For AlGaIn6N8 (P3m1), a minimum direct gap of 1.12 eV is wanted, within 0.01 eV. The biaxial strain in the (0001) plane that gives it is found from HSE06@PBE calculations in GPAW. For the structures, an earlier relaxation with r2SCAN was used. Calculations can be carried out at -1.2, 0, +1.2 and +2.4 %, and at no other settings.

The first run is made at 0 %. It gives 1.27 eV.

The value is too high. Which way to go cannot be told from one run. A second run at +2.4 % gives 1.12 eV. The target of 1.12 eV is therefore reached within the tolerance. The search stops here.